The aim was to find, among 11 crystals that contain aluminium, a crystal whose elastic constant C44 is 25.6 GPa to within 5.0 GPa. Each candidate was calculated separately using LDA in CP2K.

From earlier calculations, the volume per atom is already available for all candidates:

| candidate | structure | volume per atom (Å³) |
|---|---|---|
| Al2GeSe | I-42d | 22.977 |
| La3Al | Cu3Au type | 29.320 |
| Al3GaSb4 | P-43m | 28.235 |
| LaAlGa | P-6m2 | 23.181 |
| Al2InSbP2 | I-4m2 | 24.183 |
| Sc3AlN4 | Pm-3m | 10.312 |
| Sc2AlN3 | P-3m1 | 9.949 |
| AlGa2As2P | P3m1 | 21.433 |
| AlGaIn2Sb4 | R3m | 30.880 |
| Al3SbAs2 | I-4m2 | 24.245 |
| Al3GaO6 | R3 | 8.614 |

Earlier results for crystals that contain aluminium show that those with a larger volume per atom mostly have a lower elastic constant C44, and this is used to guide the choice of candidates.

For the first candidate, Sc3AlN4, the elastic constant C44 comes out as 190.0 GPa. That is too high, so the next candidate should have a larger volume per atom: AlGaIn2Sb4, at 30.880 Å³. It gave 23.8 GPa. This crystal is accordingly the one that was being looked for, and no further candidates need to be examined.